Question: at which pressure does the lattice parameter a of ZnPbTe2 (R-3m) reach 4.2533 Å, within 0.0020 Å? Calculations with r2SCAN in VASP 6.6.1 are used to find out. Runs can be done only at 0, 0.5, 1 and 1.5 GPa.

Run 1, at 0 GPa, yields 4.2956 Å. So far the value is too high. Known from physics: pressure usually shortens the lattice parameters. Next run uses 0.5 GPa and gives 4.2808 Å. Drawing a straight line through the two latest results points to roughly 1.43 GPa. At 1.5 GPa, the nearest setting, the value is 4.2520 Å. That is within the tolerance of the target, so the search stops here.

All runs described above are listed below in the order they were made.

```
pressure (GPa)   a (Å)
0               4.2956
0.5             4.2808
1.5             4.2520
```